Among 12 crystals of four elements, find one with a minimum direct gap of 1.302 eV to within 0.060 eV. Each candidate needs its own PBE+D3(BJ) calculation in VASP 6.6.1.

Earlier calculations give the formation energy of each candidate. They are listed below.

```
candidate	formation energy (eV/atom)
NbSeSBr2 (P-1)	-0.9534
VInP2Br2 (Pm)	-0.3005
Al2CdSiO6 (P-3m1)	-2.2452
ZrSnSe3S (P3m1)	-0.9275
YTaBr7F (P1)	-1.7201
RbNaI2O8 (R3m)	-0.6799
Ca6As3Br2Cl (P31m)	-1.6398
MgZnAsI (P3m1)	-0.5219
InCuP2Se6 (P-31c)	-0.1881
Ga2In2TeSe3 (Pm)	-0.4309
Ga2InSe2S (Cm)	-0.5655
W3MoSe3S5 (Pm)	-0.8189
```

Among crystals of four elements, a higher formation energy mostly goes with a smaller minimum direct gap. We use this to choose the next candidate.

Our first choice is MgZnAsI. The calculation gives 0.550 eV.

Too low. The next candidate should have a lower formation energy. We take NbSeSBr2 (−0.9534 eV/atom), which gives 1.340 eV.

The search ends with NbSeSBr2, at 1.340 eV, after two runs.